This search covers 12 crystals of space group P2/m. The goal is a maximum zone-centre phonon frequency without LO shift of 163.6 cm⁻¹ within 20.0 cm⁻¹, and we calculate candidates one at a time using PBE in VASP. Earlier calculations give the volume per atom of each candidate, listed below.

```
candidate  volume per atom (Å³)
LaSc2AlN4                  12.9
Al2CuAg                    15.4
Sc2AlInN4                  11.2
ZnGaS2Cl                   21.3
Mg5ZnO6                     9.7
TaNbMo2                    16.9
YSc2InN4                   12.7
CaAl2C2                    14.8
Pb4TeSeS2                  29.8
LaScF6                     15.2
AlGaCu2O4                  10.8
Ti4Si3Ge                   15.1
```

Earlier results for crystals of space group P2/m show that those with a larger volume per atom mostly have a lower maximum zone-centre phonon frequency without LO shift, which helps choose where to look next.

Our first calculation is for AlGaCu2O4 and gives 702.7 cm⁻¹. Being too high, this points towards a larger volume per atom. The candidate ZnGaS2Cl, with a volume per atom of 21.3 Å³, gives 373.6 cm⁻¹. A straight line through the last two results puts the target at a volume per atom of about 28.0 Å³. Of the candidates left, Pb4TeSeS2 comes nearest (29.8 Å³), and it gives 169.9 cm⁻¹. So this is the one, and no further candidates need checking.